## Finding the biaxial strain in the (010) plane that gives SnSiO4 (Cmmm) a chosen band gap

For SnSiO4 (Cmmm), the band gap depends on the biaxial strain in the (010) plane. The search seeks a band gap of 2.420 eV, within 0.040 eV. The calculations use GPAW with PBEsol. The possible settings are -1.2, 0, +1.2 and +2.4 %. Values between them were not calculated.

A first calculation at 0 % yields 2.144 eV. This is too low. One run does not show which way to go. A second run is made at -1.2 %. It gives 2.443 eV. This is close enough to the target. The search took two runs in all. Interpolating between the runs, exactly 2.420 eV corresponds to about -1.11 %.